Finding the strain along a shortest lattice vector under uniaxial stress that gives MgSnS2 (single layer) the wanted mean nearest-neighbour distance

We look for the strain along a shortest lattice vector under uniaxial stress that gives MgSnS2 (single layer) a mean nearest-neighbour distance of 2.473 Å, within 0.001 Å, using PET-OMAD-S calculations in UPET. Keep in mind that calculations are possible at 0, +1, +2 and +4 % only.

At 0 %, the first run gives 2.481 Å. Since the starting setting was an extreme one and its result came out too high, the search can only move in one direction. Trying +2 % gives 2.473 Å. With this, the result is within the tolerance and we stop after two runs.